### Mean nearest-neighbour distance of TaVO5 (P2_1/m) as a function of thickness of a film with (010) faces: locating a target value

For TaVO5 (P2_1/m), the thickness of a film with (010) faces is sought at which the mean nearest-neighbour distance equals 1.785 Å within 0.001 Å. The search uses PET-OMat-S as implemented in UPET. It should be borne in mind that the workflow permits runs at 3.7, 5.6, 7.4 and 9.3 Å alone.

The search begins at 5.6 Å, where the value is 1.791 Å. This is above the target, and a single run does not show which way to move, so a second run is made at 3.7 Å. It gives 1.785 Å. With this the target of 1.785 Å is met to within tolerance, and no further runs are needed.